The task is to find, among 12 crystals of space group F-43m, a crystal with a Debye temperature of 471.91 K, give or take 10.00 K. We compute the candidates one by one with PBEsol in VASP 6.6.1. Earlier calculations give the mean nearest-neighbour distance of each candidate. They are listed below.

| candidate | mean nearest-neighbour distance (Å) |
|---|---|
| Y4MgZnS8 | 2.50 |
| LuYZnOs | 2.93 |
| BaNaNbSnO6 | 2.16 |
| CsRbSnCl6 | 2.71 |
| InCu4Ag | 2.59 |
| BaCaAlRuO6 | 2.08 |
| TiAlIrRu | 2.61 |
| LiHfAlPd | 2.71 |
| LuAlNiRe | 2.72 |
| SiSn6O8 | 1.95 |
| KBaNbPbO6 | 2.19 |
| AlAgPtRu | 2.67 |

For crystals of space group F-43m, those with a larger mean nearest-neighbour distance mostly have a lower Debye temperature. We use this to choose the next candidate.

The search begins with LiHfAlPd. The result is 394.80 K. Too low. Next is Y4MgZnS8, whose mean nearest-neighbour distance is smaller, at 2.50 Å. The result is 315.90 K. Y4MgZnS8 does not follow the rule of thumb and lands further off. The mean nearest-neighbour distance is not the whole story. We go on. Since the result is too low, the next candidate has a smaller mean nearest-neighbour distance: BaNaNbSnO6, at 2.16 Å, giving 566.34 K. A straight line through the last two results puts the target at a mean nearest-neighbour distance of about 2.29 Å. Of the remaining crystals, KBaNbPbO6 comes nearest (2.19 Å). It gives 477.73 K. That is the crystal we were after. The search ends.